### Which of the crystals with the cubic perovskite structure had the wanted Debye temperature

The goal was to find, among 9 crystals with the cubic perovskite structure, a crystal with a Debye temperature of 286 K, give or take 10 K. Candidates were calculated one by one with PET-OMat-S in UPET 0.3.1.

For each candidate, the volume per atom was known from previous calculations. These values are collected in the following table.

```
candidate	volume per atom (Å³)
BaTaO3	14.06
SrCuH3	10.65
CsSnF3	22.15
CsSnBr3	41.11
CsSnCl3	35.79
RbBiO3	16.33
CsBaI3	62.64
LiTaO3	12.42
KMnF3	15.49
```

The choice of candidates drew on a pattern seen earlier in crystals with the cubic perovskite structure: where the volume per atom was larger, the Debye temperature was mostly lower. The search began with CsBaI3, which gave 85 K. With the result too low, the next pick was CsSnCl3, whose volume per atom was smaller at 35.79 Å³. It gave 169 K. That was too low, so the next candidate had a smaller volume per atom: CsSnF3, with 22.15 Å³. It gave 228 K. The result fell short, so a crystal with a smaller volume per atom came next. RbBiO3, at 16.33 Å³, gave 393 K. The search ended without a match. Judging by the results so far and the rule that had guided the search, the crystal we wanted should have had a volume per atom between 16.33 Å³ and 22.15 Å³, yet none of the untried candidates fell in that range. The closest result, after four runs, was that of CsSnF3, at 228 K.